We now ask at which strain along [0001] under uniaxial stress the transverse strain of LiMg2 (P6_3/mmc) reaches 0.131 %, to within 0.020 %, and we answer this with calculations using PET-OMat-S in UPET 0.3.1. The calculations, however, can be carried out only at -2, -1, +1 and +2 %, so any answer has to come from among these settings.

Starting at +2 %, we obtain -0.209 %. To correct a value that is too low, we use the fact that a crystal that is stretched in one direction usually shrinks across it. It points to -1 % as the next setting, for which we find 0.139 %. The result therefore lies close enough to the target of 0.131 %, and we stop after two runs. If we interpolate between the runs, the value of exactly 0.131 % corresponds to about -0.93 %.